### Finding the biaxial strain in the (010) plane that gives Zr5Hf2N7 (C2/m) the wanted density

Question: which biaxial strain in the (010) plane brings the density of Zr5Hf2N7 (C2/m) to 8.82 g/cm³, within 0.03 g/cm³? We use PBE calculations in SIESTA to find out. Only the settings -2.4, -1.2, 0, +1.2 and +2.4 % can be used for the runs.

At 0 %, the first run gives 8.94 g/cm³. The value so far is too high. Since stretching a crystal usually lowers its density, we move to +1.2 %. It gives 8.81 g/cm³. This is within the tolerance, so the search ends.